Among 10 crystals that contain zinc, we seek one whose band gap is 1.47 eV, to within 0.05 eV. Runs in Quantum ESPRESSO with optB88-vdW give the band gap candidate by candidate. A prior relaxation with PBE supplies the structures used here. The mean atomic mass of every candidate is already known:

```
candidate           mean atomic mass (u)
ZnCdO2 (P-4m2)                     52.45
ZnCdTe2 (P-4m2)                   108.25
Zn2SeS (R3m)                       60.45
ZnHgSeS (P3m1)                     94.25
MgZnSeS (P3m1)                     50.18
ZnCdSeS (P3m1)                     72.21
CdZnS2 (P-4m2)                     60.48
Zn3Se2S (P3m1)                     64.36
ZnHgTeS (P3m1)                    106.41
MgZn2Cd2Se5 (C2/m)                 77.47
```

The choice follows a trend seen in earlier results for crystals that contain zinc. Those with a higher mean atomic mass mostly have a smaller band gap. The first calculation treats Zn3Se2S and yields 1.11 eV. The value is too low. Next comes MgZnSeS, with a lower mean atomic mass of 50.18 u, and it gives 1.48 eV. This crystal is the one the search looks for, and the search ends after two runs.